Question: what pressure gives Ti (P6/mmm) a lattice parameter c of 2.820 Å, within 0.004 Å? Runs at several settings with PET-OMat-S in UPET answer it. Only the following settings can be run: 0, 4, 8 and 12 GPa.

We start at 8 GPa and obtain 2.758 Å. So far the result is too low. From physics we know that pressure usually shortens the lattice parameters. Following that, the next run is at 0 GPa, which gives 2.822 Å. The result falls within the tolerance. No further runs are needed.